# Finding the biaxial strain in the (0001) plane that gives GeTe (R3m) the wanted density

At which biaxial strain in the (0001) plane does GeTe (R3m) have a density of 5.97 g/cm³? We accept a deviation of 0.01 g/cm³. The calculations use r2SCAN in VASP 6.6.1. Only the settings -2.4, -1.2, 0, +1.2 and +2.4 % can be used for the runs.

First we calculate at +2.4 %. This gives 5.83 g/cm³.

The value so far is too low. Since stretching a crystal usually lowers its density, we move to +1.2 %. It gives 5.90 g/cm³.

A linear estimate from the last two runs gives about 0.0 %. The nearest setting available is 0 %. There we get 5.97 g/cm³.

That meets the target of 5.97 g/cm³. No more runs are needed.

The table below lists all runs in the order in which they were made.

| strain (%) | density (g/cm³) |
|---|---|
| 2.4 | 5.83 |
| 1.2 | 5.90 |
| 0 | 5.97 |